## Zn2TeSe (P-4m2): adjusting biaxial strain in the (001) plane to reach a given density

Using VASP at the r2SCAN+D4 level, we searched for the biaxial strain in the (001) plane giving Zn2TeSe (P-4m2) a density of 5.59 g/cm³, within 0.01 g/cm³. Calculations can only be run at the following settings: -3.6, -2.4, -1.2 and 0 %.

A first calculation at 0 % yields 5.54 g/cm³. So far the result is too low, and stretching a crystal usually lowers its density. That points to −1.2 %, which gives 5.59 g/cm³. Close enough to 5.59 g/cm³, so the search is complete.